### Searching crystals of space group I-4 for a chosen band gap

In this example, the question is which of 14 crystals of space group I-4 has a band gap of 1.90 eV, within 0.10 eV. We calculate the band gap for one candidate at a time, using PBEsol in VASP. The mean atomic mass of each candidate is already known, as listed in the table below.

| candidate | mean atomic mass (u) |
|---|---|
| MgGaInTe4 | 102.7 |
| Mg2GeSnP4 | 45.5 |
| ZnCu2SiS4 | 43.6 |
| Ce2NbVO8 | 46.0 |
| NaAl2AgTe4 | 86.9 |
| BaLiAgGeSe4 | 80.1 |
| Al2CdTe4 | 96.7 |
| HfSiGe2O8 | 40.0 |
| BaCaW2S8 | 66.8 |
| Ga2CdTe4 | 108.9 |
| Al4GaP5 | 33.3 |
| CdSO4 | 34.7 |
| CaCdMo2O8 | 39.4 |
| AlGaAu2Se4 | 100.8 |

Since earlier results for crystals of space group I-4 show that a higher mean atomic mass mostly comes with a smaller band gap, the mean atomic mass gives us a hint about where to look.

We begin with BaLiAgGeSe4. Its calculated band gap is 0.60 eV. This is too low, so a crystal with a lower mean atomic mass is taken next: HfSiGe2O8, with 40.0 u. It gives 1.87 eV. That value is close enough to the target of 1.90 eV, and this crystal is the one the search was after. It took two runs.